For RuAs (Pnma), the strain along [001] under uniaxial stress is varied until the calculated density of states near the Fermi level equals 0.909 states/eV per atom within 0.010 states/eV per atom. All runs use PBEsol in CP2K. Only the following settings can be evaluated: -3, -2, -1 and 0 %.

At 0 %, the initial run gives 0.682 states/eV per atom. With the first run at the limit of the range giving too low a value, the remaining settings all lie on one side of it. Of these, -2 % is taken next. The result is 0.794 states/eV per atom. The previous step moved toward the target without reaching it. A run further on, at -3 %, yields 0.908 states/eV per atom. The result agrees with the target of 0.909 states/eV per atom within the tolerance, so no further runs are needed.

The runs described above are listed below in the order in which they were made.

```
strain (%),DOS within 0.2 eV of the Fermi level (states/eV per atom)
0,0.682
-2,0.794
-3,0.908
```